Question: at which biaxial strain in the (001) plane does Mo4SiGe7 (Pm) reach a mean nearest-neighbour distance of 2.560 Å, to within 0.001 Å? The answer comes from PBEsol calculations run in GPAW. Runs exist for -0.5, 0, +0.5 and +1 % and for no other settings.

The search begins at 0 %, with a result of 2.566 Å. The value so far is too high. Since stretching a crystal usually moves its atoms apart, the next setting to try is -0.5 %, which gives 2.560 Å. This is close enough to the target of 2.560 Å, and the search ends after two runs.